Which of 17 crystals of space group P4mm that contain oxygen has a density of 7.5 g/cm³, within 0.1 g/cm³? We calculate the density with r2SCAN+rVV10 in VASP 6.6.1, one candidate at a time. The following table shows the known mean atomic mass of each candidate.

```
candidate  mean atomic mass (u)
Ba2ZrTiO6                  51.0
GePbO2                     78.0
ZnCdPbO3                   72.2
SnPbO2                     89.5
GaAuO2                     74.7
MgCdPb2O4                  76.9
CdPbO2                     87.9
CdGeO2                     54.3
Bi2BrClO2                  94.2
MgSn5O6                    59.5
SrSnBr2O2                  66.4
ZnSnO2                     54.0
SrPbO2                     81.7
BiFeO3                     62.6
MgCdSn2O4                  54.8
MgZrO3                     32.7
CdSnO2                     65.8
```

In earlier results for crystals of space group P4mm that contain oxygen, the mean atomic mass and the density mostly rise together, so a higher mean atomic mass points to a higher density. This guides the choice.

For CdSnO2, the first candidate, the calculated density is 6.6 g/cm³.

Since the result is below the target, we look for a higher mean atomic mass. MgCdPb2O4, at 76.9 u, gives 8.0 g/cm³.

Drawing a straight line through the previous two points, the target should be near a mean atomic mass of 72.9 u. The nearest remaining candidate is ZnCdPbO3, at 72.2 u, which gives 7.6 g/cm³.

That is close enough to 7.5 g/cm³, and the search among the crystals is complete.